The Young's modulus of 10 crystals that contain indium is computed candidate by candidate at the SevenNet-l3i5+D3(BJ) level in SevenNet until a value of 71.20 GPa within 8.00 GPa is obtained. The formation energy of each candidate, as known from earlier calculations, is listed in the following table.

<table>
<tr><th>candidate</th><th>structure</th><th>formation energy (eV/atom)</th></tr>
<tr><td>AlInO3</td><td>Imma</td><td>−2.2972</td></tr>
<tr><td>NbInGe2O8</td><td>I-4m2</td><td>−1.8551</td></tr>
<tr><td>AlGaIn2O6</td><td>P-6m2</td><td>−2.0730</td></tr>
<tr><td>ScInN2</td><td>C2/m</td><td>−0.9555</td></tr>
<tr><td>GaInAs2</td><td>P3m1</td><td>−0.2149</td></tr>
<tr><td>In7As3P3N</td><td>Imm2</td><td>−0.0996</td></tr>
<tr><td>GaIn3N4</td><td>P-43m</td><td>−0.1429</td></tr>
<tr><td>ScInN2</td><td>Imma</td><td>−0.9564</td></tr>
<tr><td>ScIn3O6</td><td>R3</td><td>−2.1248</td></tr>
<tr><td>GaIn7Se8</td><td>Cm</td><td>−0.4880</td></tr>
</table>

Earlier results for crystals that contain indium show that a higher formation energy mostly goes with a lower Young's modulus, and this trend is used to guide the choice of candidates.

The search begins with AlInO3, for which a Young's modulus of 257.61 GPa is calculated.

The value exceeds the target, so a candidate with a higher formation energy is chosen. For GaInAs2 (−0.2149 eV/atom), 63.71 GPa is obtained.

This crystal is therefore the one sought, and the search was ended after two runs.